The search looks among 10 crystals that contain indium for one with a Young's modulus of 133.86 GPa, to within 7.00 GPa. Candidates are calculated one after the other with PET-OMat-S in UPET. The candidates and their mean nearest-neighbour distance, as found in earlier calculations, are as follows.

```
candidate,structure,mean nearest-neighbour distance (Å)
In5SbAs3P,R3m,2.670
Na3InCo2O6,C2/m,2.081
In3CoCu,P3m1,2.650
In4SbAs3,Pmm2,2.705
ZrInAuPd,P4mm,2.904
Ga2In2BiAs3,P3m1,2.624
Y3Sc4InN8,Pmmm,2.338
Al2InNi,P2/m,2.637
Y3In2N5,R-3m,2.408
Hf4In2BO,P-3m1,2.504
```

Among crystals that contain indium, a larger mean nearest-neighbour distance has mostly gone with a lower Young's modulus in earlier results, and the search uses this as a guide.

For the first candidate, In3CoCu, the result is 99.67 GPa. That is too low, so a crystal with a smaller mean nearest-neighbour distance comes next: Hf4In2BO, whose mean nearest-neighbour distance is 2.504 Å. It gives 134.90 GPa. That matches the target of 133.86 GPa, and the search stops with this crystal.